# Matching a desired formation energy within a set of crystals that contain carbon

Among 15 crystals that contain carbon, one with a formation energy of -0.2949 eV/atom (tolerance 0.0700 eV/atom) is sought. Candidates are calculated one after the other with PET-OMAD-S in UPET.

Earlier calculations provide the mean nearest-neighbour distance for every candidate, as summarised below.

| candidate | mean nearest-neighbour distance (Å) |
|---|---|
| Hf3SiCN3 (P4mm) | 2.148 |
| Zr3Si5C8 (P-4) | 1.956 |
| WSiC2 (P6_3mc) | 1.923 |
| ZrSi7Ge4C4 (P3m1) | 2.078 |
| Nb4C5 (I4/m) | 2.156 |
| CsKPtC2 (P2/m) | 2.160 |
| Ge4Sn2Pb3C (Imm2) | 2.577 |
| Ta3C2 (R3m) | 2.163 |
| TaNbCN (Cm) | 2.221 |
| Zr4HfCN4 (Imm2) | 2.260 |
| HfV3C4 (Pm-3m) | 2.133 |
| Ta3SiC2 (P6_3/mmc) | 2.268 |
| SiGe5C4 (Cm) | 1.919 |
| TaC (P6_3/mmc) | 2.129 |
| Ti2AlC (R-3m) | 2.287 |

Among crystals that contain carbon, a larger mean nearest-neighbour distance has mostly gone together with a lower formation energy in earlier results. The search uses this as a guide.

For CsKPtC2, the first crystal calculated, the result is -0.0234 eV/atom. Since the value is too high, the next candidate is TaNbCN, with a larger mean nearest-neighbour distance of 2.221 Å. Its result is -0.8564 eV/atom. A straight line through the last two results places the target at a mean nearest-neighbour distance of about 2.180 Å. The closest remaining candidate is Ta3C2 (2.163 Å), which gives -0.5967 eV/atom. Taken together, the results and the search rule indicate that the wanted crystal should have a mean nearest-neighbour distance in the range from 2.160 Å to 2.163 Å. None of the untried candidates has a mean nearest-neighbour distance in this range, so the search stops here. Of all crystals computed, CsKPtC2 came closest, with -0.0234 eV/atom.